This section determines the pressure at which the minimum direct gap of Hf3TiO8 (P2/m) reaches 2.41 eV, within 0.01 eV, using PBEsol calculations in ABINIT 10.8.3. All structures had been relaxed with r2SCAN prior to the calculations reported here. Calculations are available only at the settings 0, 1.5, 3 and 6 GPa.

The opening run is made at 0 GPa and gives 2.38 eV. The value from the first run, made at the end of the available range, is too low. The search accordingly moves to the settings that remain on one side, beginning with 1.5 GPa, which gives 2.40 eV. This value lies within the tolerance of the target, so the search stops here.